The search seeks, among 13 crystals of space group I-4, one with a minimum direct gap of 1.059 eV to within 0.100 eV, calculating each candidate in turn with PBEsol in GPAW 26.7.0.

Earlier calculations give the following formation energies for the candidates.

| candidate | formation energy (eV/atom) |
|---|---|
| Si9Sn | 0.04 |
| MgAg2SnS4 | −0.56 |
| CdCu2SiSe4 | −0.35 |
| Li2ZnSiS4 | −1.03 |
| CdHgSnSe4 | −0.37 |
| AlGaIn2As4 | −0.28 |
| YGaCu2S4 | −0.91 |
| Ag2HgGeS4 | −0.25 |
| Zr2HfTiO8 | −3.42 |
| MgAg2SiTe4 | −0.23 |
| In2HgS4 | −0.49 |
| CsZnPS4 | −0.62 |
| Ba2WTeO8 | −2.24 |

In earlier results for crystals of space group I-4, those with a higher formation energy mostly showed a smaller minimum direct gap. Candidates are chosen with this in mind.

1. Calculation begins with CdHgSnSe4, whose minimum direct gap is 0.356 eV.
2. To raise the result, YGaCu2S4, with a lower formation energy of −0.91 eV/atom, is calculated next: 1.335 eV.
3. The last two results, joined by a straight line, point to a formation energy near −0.76 eV/atom. Among those left, CsZnPS4 at −0.62 eV/atom is closest, and it gives 2.629 eV.
4. With CsZnPS4 the result moved away from the target, so formation energy is an imperfect guide. To lower the result, In2HgS4, with a higher formation energy of −0.49 eV/atom, is calculated next: 1.069 eV.

This crystal is therefore the one sought, and the search ends.